At which biaxial strain in the (001) plane does the static permittivity of HfO2 (rutile) reach 25.79? A deviation of 0.10 is allowed. The runs use PBEsol in VASP. The settings at which a calculation may be performed are restricted to -0.8, 0, +0.8 and +1.6 %.

At 0 %, the first run yields 26.10. This is too high. One run does not show which way to go. So the second run is at -0.8 %. It gives 25.73. The target is met within the tolerance. That ends the search after two runs. Exactly 25.79 lies at about -0.670 %. This follows from interpolating between the runs.